**The biaxial strain in the (100) plane at which Nb2W2TeSe7 (Cm) reaches a given in-plane stress**

We look for the biaxial strain in the (100) plane that brings the in-plane stress of Nb2W2TeSe7 (Cm) to 2.70 GPa. A deviation of 0.60 GPa is allowed. The method is LDA, in SIESTA. Runs are possible only at -3, -1.5, +1.5 and +3 %.

The calculation at −3 % comes first. It gives −6.13 GPa. The value so far is too low. We know that more stretching needs more tensile stress. So the next setting is +1.5 %. It gives 2.97 GPa. This is within the tolerance. The search ends.